The question here is at which strain along [001] under uniaxial stress the minimum direct gap of LaAlO3 (I4/mcm) reaches 3.67 eV, within 0.01 eV. Calculations with RPBE in VASP 6.6.1 are used to answer it. Only the settings 0, +1, +2 and +3 % can be used for the calculations.

The search begins at 0 %. The result is 3.76 eV. The starting setting sat at the edge of what is available, and the value it produced is too high. That leaves only settings on one side. Running +2 % next gives 3.57 eV.

The straight line through the last two points crosses the target at about +0.9 %. Running at +1 %, the closest available setting, gives 3.66 eV. With this result inside the tolerance, the search for 3.67 eV is complete after three runs.